### Picking a crystal from crystals that contain antimony by its effective hole mass

This page records a search among 9 crystals that contain antimony for an effective hole mass of 2.17 mₑ (tolerance 0.04 mₑ). Calculations were done one by one with SCAN in VASP 6.6.1. The crystal structures were relaxed with PBE before these calculations. For each candidate, the band gap from earlier calculations is as follows.

```
candidate          band gap (eV)
Li2TaSbO6 (R3)             3.376
BiSbTe3 (Pmc2_1)           0.429
AlBSbAs (P3m1)             0.776
K4AgAuSb2 (C2/m)           1.271
Al4SbAs3 (P-43m)           1.039
Al5Sb4P (R3m)              0.497
ScAlSb2 (R3m)              1.058
Al2SbAs (R3m)              0.681
Al3Ga3Sb2As4 (Cm)          0.661
```

For crystals that contain antimony, earlier results point to a pattern: a larger band gap usually comes with a larger effective hole mass. That is what I went by here.

I started with K4AgAuSb2, which gives 1.28 mₑ.

To bring the value up I chose Li2TaSbO6, with a larger band gap (3.376 eV). It gives 2.15 mₑ.

This is the crystal I was looking for, so the search ends here.